From 10 crystals that contain oxygen, a crystal is to be identified whose band gap is 1.85 eV, within 0.10 eV. The band gap is obtained one candidate at a time from PBE+D3 calculations in GPAW 26.7.0.

The candidates are listed below together with their known mean atomic mass.

```json
[
  {"candidate": "CeO2", "structure": "fluorite", "mean atomic mass (u)": 57},
  {"candidate": "Au2SeO2", "structure": "I4/mmm", "mean atomic mass (u)": 101},
  {"candidate": "CdO", "structure": "wurtzite", "mean atomic mass (u)": 64},
  {"candidate": "Li2ZnSi2O6", "structure": "P2", "mean atomic mass (u)": 21},
  {"candidate": "LiHO", "structure": "Cmcm", "mean atomic mass (u)": 8},
  {"candidate": "ZnO", "structure": "wurtzite", "mean atomic mass (u)": 41},
  {"candidate": "KBrO3", "structure": "R3m", "mean atomic mass (u)": 33},
  {"candidate": "MgO", "structure": "zinc blende", "mean atomic mass (u)": 20},
  {"candidate": "GeO2", "structure": "P6_222", "mean atomic mass (u)": 35},
  {"candidate": "Ag2O", "structure": "Pn-3m", "mean atomic mass (u)": 77}
]
```

Among crystals that contain oxygen, the band gap has in earlier results mostly fallen as the mean atomic mass rises, and the search is guided accordingly.

The first candidate is Ag2O, whose band gap comes out as 0.00 eV. Since the value is too low, a candidate with a lower mean atomic mass is chosen, namely GeO2 (35 u). The calculation gives 2.90 eV. The last two results suggest, by a linear estimate, a mean atomic mass of about 50 u. CeO2 is closest among those left, at 57 u. It yields 1.88 eV. As this agrees with the target value of 1.85 eV within the tolerance, this crystal is the one sought.